Finding the biaxial strain in the (11-20) plane at which BiFeO3 (R3c) reaches a target volume per atom

The aim is to find the biaxial strain in the (11-20) plane at which BiFeO3 (R3c) has a volume per atom of 12.75 Å³, to within 0.03 Å³. The runs use HSE06 in the unnamed code. The available settings are -2, -1, 0, +1 and +2 %, and no others.

We start at 0 % and get 12.55 Å³.

So far the result is too low. We know that stretching a crystal usually gives it more volume. That points to +1 %, which gives 12.73 Å³. Close enough to the target of 12.75 Å³. The search ends after two runs.